**Finding the share of Cl replaced by Br that gives SrCaCl4 (R-3m) a chosen mean nearest-neighbour distance**

For SrCaCl4 (R-3m), the question is which share of Cl replaced by Br brings the mean nearest-neighbour distance to 3.0984 Å within 0.0090 Å. Calculations with rev-vdW-DF2 in CP2K 2026.2 were used to find out. Because the available runs cover just 0, 25, 50, 75 and 100 %, the question can only be answered to the resolution of these settings.

Starting at 75 % gives a value of 3.0282 Å. The value is below the target, but with only one result the direction is unclear, so I tried 50 % next, which gives 3.0085 Å. Since the last step went the wrong way, a run was made on the other side at 100 %, giving 3.1019 Å. This is close enough to 3.0984 Å to meet the tolerance, and so the search ended. If the runs are interpolated, a value of exactly 3.0984 Å would occur at roughly 98.8 %.